### Which of the crystals that contain zinc has the wanted band gap

Which of 8 crystals that contain zinc has a band gap of 1.05 eV, within 0.04 eV? Calculations in Quantum ESPRESSO with vdW-DF3-opt2 answer this, one candidate after another. Before these calculations, the structures were relaxed with another method. That method was r2SCAN. For every candidate, the mean atomic mass is known beforehand. The following table gives it.

| candidate | mean atomic mass (u) |
|---|---|
| Zn2SnPbSb2As2 (C2) | 106.3 |
| Zn2SnPbSb2As2 (P1) | 106.3 |
| InGaZnO4 (R3m) | 44.8 |
| ZnCd2S3 (P3m1) | 64.4 |
| ZnCd2Se3 (P3m1) | 87.9 |
| ZnCd2Te3 (P3m1) | 112.2 |
| ZnCu2GeSe4 (I-42m) | 72.6 |
| Zn5Te4Se (R3m) | 91.6 |

Among crystals that contain zinc, a higher mean atomic mass mostly goes with a smaller band gap. Earlier results show this. We use it to choose the next candidate. The first candidate is Zn5Te4Se. Its band gap comes out at 0.57 eV. The value lies below the target. So the next candidate should have a lower mean atomic mass. We take ZnCu2GeSe4, whose mean atomic mass is 72.6 u. The result is 0.00 eV. With ZnCu2GeSe4, the value moved the wrong way. The rule of thumb does not hold here. The mean atomic mass alone does not decide the result. We continue. Since the result is too low, the next candidate has a lower mean atomic mass. It is InGaZnO4, whose mean atomic mass is 44.8 u. The calculation gives 1.18 eV. Since the result is too high, the next candidate has a higher mean atomic mass. It is ZnCd2S3, whose mean atomic mass is 64.4 u. The calculation gives 1.02 eV. This is within the tolerance of the target. This crystal is the one we were looking for.